## The maximum zone-centre phonon frequency without LO shift across crystals of space group P-6m2 that contain carbon: a search for a set value

The aim is to identify, among 13 crystals of space group P-6m2 that contain carbon, a crystal whose maximum zone-centre phonon frequency without LO shift is 311.7 cm⁻¹ within 10.0 cm⁻¹. Candidates are calculated sequentially with MACE-MPA-0, using MACE 0.3.16.

For each candidate, the mean nearest-neighbour distance from earlier calculations is given in the following table.

| candidate | mean nearest-neighbour distance (Å) |
|---|---|
| Ti4AlAsC2 | 2.2821 |
| Nb2MoCN2 | 2.2079 |
| MnMoCS | 2.1991 |
| MnBC | 1.8703 |
| Ba6TeCN2 | 2.8948 |
| Nb2VCN2 | 2.1730 |
| Ca3TiAs2C | 2.6281 |
| VMnC2 | 2.0361 |
| Hf6AlSiC4 | 2.3731 |
| ZrTa6SiC4 | 2.3045 |
| Nb3CrC2N2 | 2.1787 |
| Li6CS | 2.1949 |
| HfTaWC | 2.3741 |

Among crystals of space group P-6m2 that contain carbon, a larger mean nearest-neighbour distance has in earlier results mostly gone with a lower maximum zone-centre phonon frequency without LO shift, and the choice is made accordingly.

The search begins with ZrTa6SiC4, which gives 565.4 cm⁻¹. The result is too high. The next candidate therefore has a larger mean nearest-neighbour distance: Ca3TiAs2C, at 2.6281 Å, which gives 257.9 cm⁻¹. With the value too low, the next choice is HfTaWC, whose mean nearest-neighbour distance of 2.3741 Å is smaller. The calculation gives 473.7 cm⁻¹. The mean nearest-neighbour distance of the wanted crystal is expected to lie between 2.3741 Å and 2.6281 Å, according to the results to date and the rule that guided the search. No untried candidate falls within these bounds, so the search ends here. The closest value, 257.9 cm⁻¹, was obtained for Ca3TiAs2C.